Task: find which of 12 crystals of space group P4/mmm that contain bromine has a bulk modulus of 11.1 GPa, within 2.0 GPa. Bulk modulus calculated one candidate at a time with PBEsol in Quantum ESPRESSO 7.5.

Candidates with their volume per atom, as calculated before:

\begin{tabular}{lr}
\hline
candidate & volume per atom (Å³) \\
\hline
KAgBr2 & 27.91 \\
CsPbBrCl2 & 37.14 \\
RbAgBr2 & 30.73 \\
NaLiBr2 & 23.25 \\
Ag2BrCl & 21.61 \\
Tl2BrCl & 28.42 \\
KLiBr2 & 28.77 \\
Rb2IBr & 44.52 \\
Na2IBr & 29.75 \\
Li6BrClO2 & 11.77 \\
K2IBr & 38.89 \\
MgZr2BrN3 & 14.12 \\
\hline
\end{tabular}

Guide for the search: in earlier results for crystals of space group P4/mmm that contain bromine, bulk modulus mostly falls as volume per atom rises, a larger volume per atom going with a lower bulk modulus.

Run 1, Na2IBr: bulk modulus 18.7 GPa. Above target, so larger volume per atom next: RbAgBr2, volume per atom 30.73 Å³, gives 24.7 GPa. Away from the target with RbAgBr2, contrary to what volume per atom suggested. Continuing the search. With the result above the target, we turned to CsPbBrCl2, whose volume per atom of 37.14 Å³ is larger, and found 23.9 GPa. Too high, so the search moves to a larger volume per atom. K2IBr, with 38.89 Å³, gives 13.9 GPa. Above target. The next candidate, Rb2IBr, has a larger volume per atom of 44.52 Å³ and returns 12.2 GPa. That meets the target of 11.1 GPa, so this crystal is the one looked for. Stopped after five runs.